We look for the pressure at which LiAlSi (half-Heusler) has a volume per atom of 15.3 Å³, within 0.1 Å³, and run SevenNet-l3i5 calculations in SevenNet 0.13.0 to find it. We can run the calculations only at 0, 2.5, 5, 7.5 and 10 GPa.

Our first run uses 2.5 GPa and returns 16.8 Å³.

With the value too high, we turn to 5 GPa, because pressure lowers the volume per atom. This run gives 16.3 Å³.

Fitting a straight line to the last two runs puts the target near 10.0 GPa. We take 10 GPa, the closest setting, which yields 15.3 Å³.

This meets the target of 15.3 Å³ within the tolerance, which ends the search after three runs.